**Determination of the strain along [11-20] under uniaxial stress at which Hf3P2S3 (P-62m) attains a specified volume per atom**

At what strain along [11-20] under uniaxial stress does the volume per atom of Hf3P2S3 (P-62m) reach 19.60 Å³, within 0.01 Å³? Calculations with SevenNet-l3i5 in SevenNet are used to answer this. Results can be obtained at 0, +1.2, +2.4 and +3.6 % and at no other setting.

At 0 %, the starting point, the result is 19.33 Å³. Given that stretching a crystal usually gives it more volume, a value that is too low points towards +1.2 %. The run at that setting gives 19.42 Å³. From the last two runs, a linear estimate puts the target at about +3.6 %. At +3.6 %, the nearest setting to this, the result is 19.60 Å³. That result lies within the tolerance, and the search is complete.